Using UPET with PET-MAD-S 1.6, we change the biaxial strain in the (100) plane for Zr2HfN3 (I4/mmm) until its in-plane stress lies within 0.800 GPa of -4.081 GPa. No setting other than -2, -1, +1 and +2 % can be run.

The first run, at +1 %, gives 4.058 GPa.

So far the result is too high, and more stretching needs more tensile stress. The search therefore moves to -2 % and obtains -8.794 GPa.

The linear estimate from the last two runs is about -0.9 %, so the next run is at -1 %, the closest available setting: -4.234 GPa.

The result is close enough to -4.081 GPa, and the search ends here.

The table lists all runs described above in the order in which they were made.

| strain (%) | in-plane stress (GPa) |
|---|---|
| 1 | 4.058 |
| -2 | -8.794 |
| -1 | -4.234 |